Among 11 crystals of space group F-43m, the search looks for one with a mean nearest-neighbour distance of 2.158 Å, within 0.030 Å. Each candidate is calculated separately with LDA in VASP.

Each candidate's mean atomic mass is available in advance and appears in the table below.

\begin{tabular}{lr}
\hline
candidate & mean atomic mass (u) \\
\hline
LiGaAgPt & 94.9 \\
LaDyZnCd & 119.8 \\
MgZrAlIr & 83.7 \\
InAuPdSb & 135.0 \\
GaAlSb2 & 85.1 \\
KSrZrNbO6 & 40.7 \\
TaAlCuAg & 94.8 \\
CsKRuF6 & 43.0 \\
MnAgPtSn & 119.1 \\
Fe4SiGeO8 & 32.3 \\
InCu4Ag & 79.5 \\
\hline
\end{tabular}

The choice of candidate follows a trend from earlier results for crystals of space group F-43m: where the mean atomic mass is higher, the mean nearest-neighbour distance is mostly larger as well. For InAuPdSb, the first candidate, the result is 2.926 Å. Since the value is above the target, a crystal with a lower mean atomic mass is chosen next. This is InCu4Ag, at 79.5 u, and it gives 2.559 Å. Too high. The next candidate, KSrZrNbO6, has a lower mean atomic mass of 40.7 u and gives 2.170 Å. The value meets the target 2.158 Å within the tolerance, so this crystal is the result of the search.